At what biaxial strain in the (0001) plane does TiSi3C4 (P3m1) have a density of 3.26 g/cm³, within 0.01 g/cm³? This is determined by calculation, using PBE in VASP. Calculations can only be run at the following settings: -0.8, 0, +0.8 and +1.6 %.

The first run, at 0 %, gives 3.36 g/cm³. It is known that stretching a crystal usually lowers its density. As the present value is too high, the next run uses +0.8 %, which returns 3.31 g/cm³. Drawing a straight line through the two most recent results puts the target near +1.60 %. At +1.6 %, the closest available setting, the result is 3.27 g/cm³. The result is within tolerance of the target of 3.26 g/cm³, and the search closes here.

All calculations referred to above are set out below in the order performed.

```
strain (%),density (g/cm³)
0,3.36
0.8,3.31
1.6,3.27
```